This search covers 13 crystals of four elements and targets a band gap of 4.23 eV within 0.10 eV. The band gap is calculated for each candidate in turn, with PBE in CP2K 2026.2. Structural relaxation was done separately, with r2SCAN.

The candidates and their known mean atomic mass are as follows.

| candidate | structure | mean atomic mass (u) |
|---|---|---|
| Nb3Mo3C2N4 | P-3m1 | 53.9 |
| Na3ScCl4F2 | I4/mmm | 29.4 |
| GeSb2Te2Se2 | I-4m2 | 104.2 |
| ZrHf4NbN6 | P3m1 | 81.8 |
| Sc3Al2InN6 | Cm | 32.3 |
| Sr2ZrTiO6 | P4/mmm | 41.0 |
| Mg2ZnCd3O6 | Cm | 45.6 |
| Si4Ge2Sn3C5 | Cm | 48.1 |
| Sr2HfTiO6 | P4/mmm | 49.8 |
| HfTiSn2O6 | Fm-3m | 56.0 |
| BaSrHf2O6 | Fm-3m | 67.8 |
| Ti2TaVO8 | Cm | 38.0 |
| Ga4TeSeO4 | Cmmm | 54.9 |

In earlier results for crystals of four elements, candidates with a higher mean atomic mass were mostly those with a smaller band gap. This informs which one we try next.

1. The first candidate is Ga4TeSeO4, with a band gap of 0.00 eV.
2. Since the value falls short, we try Na3ScCl4F2, whose mean atomic mass is lower at 29.4 u. It gives 4.24 eV.

That matches the target of 4.23 eV, so this is the crystal sought.